At which biaxial strain in the (10-10) plane does the band gap of MnS (R-3m) come to 0.365 eV, within 0.003 eV? The question was answered with PBEsol calculations carried out in VASP. Runs are available at -1.5, 0, +1.5 and +3 % and at no other settings, which means the setting in question can only be one of these.

The initial run is made at 0 % and gives 0.348 eV. Being too low, this value calls for a second run to settle the direction, made at +1.5 % and giving 0.356 eV. Drawing a straight line through the two most recent points puts the target at roughly +3.2 %, and the run at +3 %, the nearest available setting, yields 0.363 eV. That is close enough to 0.365 eV to fall within the tolerance, and no further runs were needed.

Each run mentioned above appears in the table that follows, listed in the sequence in which it was made.

| strain (%) | band gap (eV) |
|---|---|
| 0 | 0.348 |
| 1.5 | 0.356 |
| 3 | 0.363 |